We are looking among 14 crystals of space group Cmmm for one with a net spin moment per atom of 1.24 μB, give or take 0.07 μB. Candidates are calculated one by one with PBEsol in Quantum ESPRESSO. The density of states near the Fermi level for each candidate is already known from earlier calculations:

```
candidate	DOS within 0.2 eV of the Fermi level (states/eV per atom)
CoAg	1.0
MnNi2Pt	0.9
MnAu5	0.4
Cr4CN3	0.7
Fe4Co2NiPt	1.0
Mn2Ni2N	0.8
SrFe2O3	0.7
MnFe3	1.0
TaRuO4	0.6
FeCoNi2	0.8
MnCu5	0.4
TaCrO4	0.1
VWSe4	0.8
MnFePdPt	1.0
```

Within crystals of space group Cmmm, the net spin moment per atom is mostly larger when the density of states near the Fermi level is higher, based on earlier results. We lean on that here.

1. Starting with MnCu5, we get a net spin moment per atom of 0.64 μB.
2. We fell short, so the next pick has a higher density of states near the Fermi level. That is Cr4CN3, with 0.7 states/eV per atom, giving 0.79 μB.
3. Since the value is too low, we try MnNi2Pt, which has a higher density of states near the Fermi level of 0.9 states/eV per atom. Result: 1.28 μB.

The search is done, since this crystal is the match. Total: three runs.